Task: find the pressure at which the density of TaInAg2O5 (P4mm) reached 8.32 g/cm³, within 0.05 g/cm³. Calculations were run with PET-OMAD-S in UPET. Runs were possible only at 0, 5, 10 and 15 GPa.

Started at 0 GPa. Result: 7.66 g/cm³.

So far the result was too low. It is known that pressure raises the density. On that basis 10 GPa was chosen next. It gave 8.35 g/cm³.

The result lay within the tolerance, so the search stopped there.